### Sifting through films with (0001) faces for a given ionisation energy

Among 13 films with (0001) faces, the aim is one with an ionisation energy of 6.52 eV, give or take 0.10 eV. The ionisation energy is calculated with LDA in VASP for one candidate after another.

Each candidate's band gap has been calculated before, and the values are listed below.

<table>
<tr><th>candidate</th><th>crystal structure</th><th>film</th><th>band gap (eV)</th></tr>
<tr><td>LuAl3O6(0001)</td><td>–</td><td>9 Å, Lu at the surface</td><td>0.8</td></tr>
<tr><td>In2S3(0001)</td><td>R-3c</td><td>11.6 Å</td><td>0.8</td></tr>
<tr><td>Ge3N4(0001)</td><td>P6_3/m</td><td>6.1 Å</td><td>1.2</td></tr>
<tr><td>GeO2(0001)</td><td>P3_121</td><td>5.6 Å</td><td>2.1</td></tr>
<tr><td>Si15As2N18(0001)</td><td>–</td><td>7 Å, As at the surface</td><td>1.2</td></tr>
<tr><td>LiNbO3(0001)</td><td>R-3</td><td>9.2 Å</td><td>4.0</td></tr>
<tr><td>Si15P2N18(0001)</td><td>–</td><td>7 Å, P at the surface</td><td>1.4</td></tr>
<tr><td>GaP(0001)</td><td>R-3m</td><td>6.3 Å</td><td>1.5</td></tr>
<tr><td>Si3Br(0001)</td><td>–</td><td>10 Å, H-capped, Br at the surface</td><td>0.5</td></tr>
<tr><td>GaInO3(0001)</td><td>R-3</td><td>18.6 Å</td><td>1.8</td></tr>
<tr><td>KMo3S3(0001)</td><td>P6_3/m</td><td>8.8 Å</td><td>0.2</td></tr>
<tr><td>ScInO3(0001)</td><td>R-3</td><td>9.5 Å</td><td>3.0</td></tr>
<tr><td>ZnCd2Sn3O9(0001)</td><td>–</td><td>15 Å, Zn at the surface</td><td>1.6</td></tr>
</table>

Previous results offer a hint for films with (0001) faces: where the band gap is larger, the ionisation energy is mostly higher too. The first candidate is ZnCd2Sn3O9(0001), and its ionisation energy comes out as 7.28 eV. Above the target, then. Next in line is Ge3N4(0001), chosen for its smaller band gap of 1.2 eV, and it gives 6.50 eV. This is the crystal the search was looking for, found after two runs.